Matching a target ionisation energy within films with (100) faces

Among 11 films with (100) faces, I searched for one with an ionisation energy of 5.21 eV, to within 0.10 eV, calculating candidates one by one with LDA in VASP.

I list the mean nearest-neighbour distance of each candidate here, as known from earlier calculations.

\begin{tabular}{lrrr}
\hline
candidate & crystal structure & film & mean nearest-neighbour distance (Å) \\
\hline
TiO2(100) & Pbcn & 9.0 Å & 1.834 \\
Mg2ZnO3(100) & P2\_1/m & 5.1 Å & 1.872 \\
ZrO2(100) & P4\_2/nmc & 7.1 Å & 2.005 \\
TaNbO5(100) & Pmn2\_1 & 5.7 Å & 1.869 \\
CdSb(100) & Pbca & 12.8 Å & 2.761 \\
B3PN2(100) & Imm2 & 4.1 Å & 1.573 \\
Ga3SbAsP(100) & Imm2 & 10.1 Å & 2.411 \\
Li3AlGa2O6(100) & C2/m & 8.6 Å & 1.893 \\
HfTiO4(100) & P-42\_1m & 4.7 Å & 1.846 \\
LaLuO3(100) & Pnma & 11.8 Å & 2.167 \\
Zn5TeS4(100) & I-4m2 & 5.8 Å & 2.287 \\
\hline
\end{tabular}

The choice is guided by earlier results for films with (100) faces, where a larger mean nearest-neighbour distance has mostly come with a lower ionisation energy.

1. I start with LaLuO3(100), which gives 5.63 eV.
2. To bring the value down I go to a larger mean nearest-neighbour distance: Zn5TeS4(100) at 2.287 Å gives 5.16 eV.

This crystal meets the target within the tolerance, and I stopped after two runs.